Among 12 crystals that contain germanium, we seek an elastic constant C33 of 153 GPa, within 9 GPa. Each trial is one PET-OMAD-S calculation in UPET. Below, volume per atom for each candidate, taken from earlier calculations.

| candidate | volume per atom (Å³) |
|---|---|
| ZnGeSb2 (I-42d) | 28.099 |
| MgGeN2 (R-3m) | 9.458 |
| Si3Ge9Sn4 (P3m1) | 24.986 |
| VGe2Sb (R3m) | 19.056 |
| ZrGeN2 (P-6m2) | 12.236 |
| Y2InPdGe4 (P4/mmm) | 19.338 |
| Ge2TeS (R-3m) | 22.302 |
| Nb2Ge3C5 (R3m) | 12.841 |
| Li13Ge5 (P-3m1) | 14.632 |
| HfGeS (P4/nmm) | 16.913 |
| SiGe (P6_3/mmc) | 21.217 |
| ZnCu6Ge (P-6m2) | 11.978 |

Earlier results for crystals that contain germanium show volume per atom and elastic constant C33 mostly moving in opposite directions: a larger volume per atom, a lower elastic constant C33. The next candidate is chosen accordingly.

1. Candidate 1 is ZnCu6Ge, which gives 229 GPa.
2. The result is above the target, so we move to a larger volume per atom and take HfGeS, at 16.913 Å³. Result: 252 GPa.
3. With HfGeS, the result departs from the target despite the rule of thumb. Volume per atom is therefore not everything, and we proceed. To bring the value down, we choose a larger volume per atom. Ge2TeS has 22.302 Å³ and gives 104 GPa.
4. By a straight line through the last two points, the target needs a volume per atom near 20.518 Å³. SiGe, with 21.217 Å³, is closest among the rest and yields 158 GPa.

Its value matches 153 GPa within the tolerance, so this is the crystal looked for.